## Tuning the band gap of KLiNb2O6 (R32) by pressure

The task is to locate the pressure at which KLiNb2O6 (R32) reaches a band gap of 2.12 eV, with a tolerance of 0.01 eV. Calculations were done with PBEsol in VASP. Only the following settings can be checked: 0, 4, 8 and 16 GPa.

A first calculation at 4 GPa returns 2.00 eV. Since the value is too low and the direction is not yet known, a second run was made at 16 GPa. It gives 2.12 eV. The result meets the target (2.12 eV) within tolerance. Search complete.